Among 11 single layers, one with an in-plane Young's modulus of 70.6 N/m is sought, within 2.0 N/m. The candidates are calculated one by one with LDA in GPAW. Previously calculated values of the mean nearest-neighbour distance are shown below. Each row is one candidate.

```
candidate  mean nearest-neighbour distance (Å)
ZrSe2                                   2.6513
Sb                                      2.7967
GeSb2S4                                 2.6144
NbSeS                                   2.4811
SnSe                                    2.6735
Si                                      2.2307
Bi2Te3                                  3.0520
InS                                     2.4912
HfSe2                                   2.6343
PtSeS                                   2.3976
C                                       1.4108
```

Earlier results for single layers show a trend. Those with a larger mean nearest-neighbour distance mostly have a lower in-plane Young's modulus. This trend guides the choice of candidates.

1. First, SnSe is calculated. It gives 56.3 N/m.
2. The value is too low. The next crystal, GeSb2S4, has a smaller mean nearest-neighbour distance of 2.6144 Å. The result is 101.2 N/m.
3. The value exceeds the target. The search moves to a larger mean nearest-neighbour distance. ZrSe2 has 2.6513 Å and gives 65.3 N/m.
4. The value falls short of the target. The search moves to a smaller mean nearest-neighbour distance. HfSe2 has 2.6343 Å and gives 71.9 N/m.

This crystal reaches 70.6 N/m within the tolerance. The search stops here.